Calculations with r2SCAN, run in the unnamed code, are used to locate the biaxial strain in the plane normal to [001] at which the pressure of YN (rock salt) comes to 5.9 GPa, with a tolerance of 0.4 GPa. Calculations are available at -3, -2, -1.5, -1 and -0.5 % and at no other settings.

At -3 %, the starting point, the result is 9.2 GPa. The value so far is too high. Since stretching a crystal lowers the pressure in it, the next setting is -2 %, which gives 5.7 GPa. That is close enough to the target of 5.9 GPa, so no further run is needed.